Among 13 crystals that contain lutetium, a crystal with a minimum direct gap of 4.680 eV, within 0.200 eV, was sought. Candidates were calculated one after another using r2SCAN in VASP. The geometries had been relaxed with a different method, PBE, prior to these calculations. For each candidate, the mean atomic mass was known beforehand:

| candidate | mean atomic mass (u) |
|---|---|
| LuYAl2O6 (R32) | 41.4 |
| LuYO3 (cubic perovskite) | 62.4 |
| LuTaO4 (I-4m2) | 70.0 |
| LuBiO3 (P3m1) | 86.4 |
| LuAlSe3 (C2/m) | 87.8 |
| LuGa3O6 (Cm) | 48.0 |
| Lu4TiSe4O4 (C2/m) | 86.7 |
| LuAlSi2O7 (C2/m) | 33.6 |
| Lu2SiGeO7 (Pm) | 51.1 |
| LuTlTe2 (R-3m) | 158.6 |
| LaLuTl2S4 (C2/m) | 106.4 |
| LuInO3 (P3m1) | 67.6 |
| La2LuTaO7 (Cmmm) | 67.8 |

The choice was guided by earlier results for crystals that contain lutetium: in most of them, a higher mean atomic mass came with a smaller minimum direct gap. LuInO3 was calculated first and gave 2.292 eV. Since the last result fell short of the target, LuYAl2O6 was tried next, as its mean atomic mass of 41.4 u was lower. It gave 5.971 eV. A straight line through the last two results put the target at a mean atomic mass of about 50.6 u. Of the remaining candidates, Lu2SiGeO7 came nearest, with 51.1 u, and it gave 4.632 eV. This crystal was accepted as the one sought, which ended the search.